### Finding the strain along [0001] under uniaxial stress that gives LaAgO2 (R-3m) a chosen mean nearest-neighbour distance

This search looks for the strain along [0001] under uniaxial stress that gives LaAgO2 (R-3m) a mean nearest-neighbour distance of 2.1222 Å, to within 0.0010 Å. Each run is an LDA calculation in CP2K. The possible settings are -2, -1, 0, +1 and +2 %. Values between them were not calculated.

A first calculation at −2 % yields 2.0926 Å. The result so far was too low. Since stretching a crystal usually moves its atoms apart, the next run used −1 %. It gave 2.0992 Å.

By a linear estimate, the target lies at about +2.5 %. The run is made at +2 %, the nearest possible setting. It yields 2.1220 Å. The result lies within the tolerance. No further runs were needed.